Question: at which biaxial strain in the (0001) plane does the minimum direct gap of MoSeS (P6_3mc) reach 2.810 eV, within 0.010 eV? Calculations with PBE0 in PySCF 2.15.1 answer it. All calculations use structures relaxed earlier with PBE+D3(BJ). The accessible settings are limited to 0, +0.8, +1.6 and +2.4 %.

The first run, at 0 %, gives 2.911 eV. With the first run at the edge of the range already too high, the remaining candidates all lie on one side. The next is +1.6 %, with 2.718 eV. Drawing a straight line through the last two results puts the target near +0.84 %. The run at +0.8 %, the nearest setting, gives 2.812 eV. That is within the tolerance. The search stops here, after three runs.

Every run made so far is collected below, earliest first.

```
strain (%)  minimum direct gap (eV)
0                             2.911
1.6                           2.718
0.8                           2.812
```